# Finding a crystal with a given minimum optical phonon frequency among crystals that contain indium

Take 13 crystals that contain indium. We look for a minimum optical phonon frequency of 248.6 cm⁻¹, with a tolerance of 2.0 cm⁻¹. We calculate one crystal after another with r2SCAN+D3(BJ) in VASP.

Earlier calculations already give the bulk modulus for each candidate. The table shows them.

```
candidate,structure,bulk modulus (GPa)
In3Sb2P,Imm2,52
GaInS2,R3m,38
AlGaIn2Sb4,P3m1,50
InBN2,P-4m2,226
In3As2P,Imm2,63
GaInSb2,P3m1,49
InTe,P6_3/mmc,23
AlGaInAs3,P3m1,70
In3SbAsP,Imm2,58
In2TeSe,R3m,24
AlGaInSb3,P3m1,51
InAs,wurtzite,59
In2TeSe,P6_3mc,24
```

Earlier results for crystals that contain indium show a trend. Those with a higher bulk modulus mostly have a higher minimum optical phonon frequency. We use this to guide the choice. The first candidate is In3Sb2P. Its minimum optical phonon frequency comes out at 43.9 cm⁻¹. Below target. We go to AlGaInAs3, with its higher bulk modulus of 70 GPa, and get 47.0 cm⁻¹. Too low. We move to InBN2, whose bulk modulus is higher at 226 GPa. That gives 249.7 cm⁻¹. This meets 248.6 cm⁻¹ within the tolerance. So the search has found its crystal.